At what strain along [010] under uniaxial stress does the volume per atom of Ga3In2N5 (C2) come to 12.73 Å³, within 0.01 Å³? Calculations with PET-MAD-S 1.6+D3(BJ) in UPET will settle this. We should keep in mind that runs can only be made at the following settings: -3, -2, -1 and 0 %.

The first run, at -1 %, gives 12.76 Å³. The value so far is too high. Since stretching a crystal usually gives it more volume, the next setting should lie on the side this indicates, and so we take -3 %, which gives 12.70 Å³. A straight line through the last two runs reaches the target at about -2.0 %. The nearest available setting is -2 %, and it gives 12.73 Å³. The result is close enough to the target of 12.73 Å³, and no further runs are needed.

For reference, all of these runs are collected here in the order they were carried out.

```
strain (%)	volume per atom (Å³)
-1	12.76
-3	12.70
-2	12.73
```